**Choice of biaxial strain in the (10-10) plane for a target minimum direct gap of Si3Ge3N8 (R3)**

For Si3Ge3N8 (R3), the biaxial strain in the (10-10) plane giving a minimum direct gap of 3.164 eV (within 0.020 eV) is determined by PBEsol calculations in GPAW. Runs can be made at -1, 0, +1 and +2 % and at no other settings.

The first run, at +1 %, gives 2.997 eV. The value is too low. With a single run the direction is unclear, so a second run is made at -1 %. It gives 3.259 eV. Fitting a straight line to the last two runs puts the target near -0.3 %. At 0 %, the nearest available setting, the result is 3.155 eV. This satisfies the target within tolerance, and the search ends.